Screening crystals that contain bromine by mean nearest-neighbour distance

We search 13 crystals that contain bromine for a mean nearest-neighbour distance of 3.0710 Å within 0.0200 Å, calculating each candidate separately with AM05 in SIESTA. The mean atomic mass is available in advance for every candidate and appears in the table below.

| candidate | structure | mean atomic mass (u) |
|---|---|---|
| FeBr2 | rutile | 71.88 |
| Mg6AsP2Br3 | R32 | 43.53 |
| CsSnIBrCl | Pmmm | 98.77 |
| RbZn2BBr2O3 | R32 | 48.32 |
| Mg2PBr | P-6m2 | 39.87 |
| Cs2MoBr6 | Fm-3m | 93.47 |
| Mg4IBr7 | Cm | 65.29 |
| Pb4IBr7 | Cm | 126.25 |
| AgBr | rock salt | 93.89 |
| Cs2InAuBr6 | Fm-3m | 105.70 |
| Na2BrCl | P4/nmm | 40.33 |
| CsSnBr2Cl | Pmmm | 89.38 |
| NaCu2Br3 | Cmcm | 64.97 |

Among crystals that contain bromine, a higher mean atomic mass mostly goes with a larger mean nearest-neighbour distance, according to earlier results. The search uses this to pick candidates. FeBr2 comes first and gives a mean nearest-neighbour distance of 2.5465 Å. Too low, so we choose Pb4IBr7, whose mean atomic mass is higher at 126.25 u. Its result is 3.0608 Å. The result falls within the tolerance of the target, so this crystal is the one sought, found after two runs.